For Ta3Nb3Ru2C4 (P-3m1), we look for the strain along [1-100] under uniaxial stress that brings the transverse strain to 0.6 %, to within 0.1 %, using MACE-MPA-0 calculations in MACE. For this, the options are -2, -1, +1 and +2 %, with nothing outside that list.

At -1 %, the first result is 0.3 %. The current value is too low. It is known that a crystal that is stretched in one direction usually shrinks across it, so -2 % is the sensible next setting. It gives 0.6 %. This is close enough to 0.6 %, and the search ends.